The task is to tune the strain along [11-20] under uniaxial stress for GaBPN (P-6m2) until its volume per atom is 14.78 Å³, give or take 0.01 Å³. Each run is a PBEsol+D3 calculation in GPAW. The available settings are 0, +0.8, +1.6 and +2.4 %. No other values can be run.

We start at 0 %. The result is 14.72 Å³.

We try +1.6 % next, because the value is too low and stretching a crystal usually gives it more volume. The run gives 14.84 Å³.

A straight line through the last two runs reaches the target at about +0.80 %. The nearest available setting is +0.8 %. It gives 14.78 Å³.

The result lies within the tolerance, so the search is over.